Suppose a formation energy of -1.182 eV/atom is required, within 0.090 eV/atom. Which of 15 crystals of four elements provides it? We calculate candidates one at a time, using GPAW with PBE. The mean nearest-neighbour distance of each candidate is known from earlier calculations and is listed in the table below.

| candidate | mean nearest-neighbour distance (Å) |
|---|---|
| MgV2SnO8 (Amm2) | 1.861 |
| ScCd2CuS4 (I-42m) | 2.419 |
| Ba2TiSnO6 (Fm-3m) | 2.191 |
| Mg3HgSe2S2 (P3m1) | 2.536 |
| K2InAuI6 (P4/mmm) | 3.147 |
| Cu2HgSiTe4 (I-42m) | 2.622 |
| SrSn2PbO6 (Amm2) | 2.154 |
| BaAl2PbO6 (P4/mmm) | 2.077 |
| SrAl2SnO6 (R3) | 1.977 |
| MnZnCo2F8 (Pm) | 2.053 |
| Ta4NbVC4 (C2/m) | 2.162 |
| K2Au2I3F3 (Fmm2) | 2.373 |
| Al2Ga2InAs5 (Imm2) | 2.501 |
| LiYAlSi2 (Imm2) | 2.650 |
| BaMgTi2O6 (Pmm2) | 1.967 |

For crystals of four elements, a larger mean nearest-neighbour distance mostly goes with a higher formation energy, as earlier results show. We use this to choose. We begin with Al2Ga2InAs5 and obtain -0.372 eV/atom. Too high, then. Next is Ba2TiSnO6, whose mean nearest-neighbour distance of 2.191 Å is smaller, and it yields -2.619 eV/atom. By a straight line through the two latest results, the target lies near a mean nearest-neighbour distance of 2.389 Å. Trying K2Au2I3F3 (2.373 Å) gives -1.201 eV/atom. Since this crystal meets the target, the search is complete after three runs.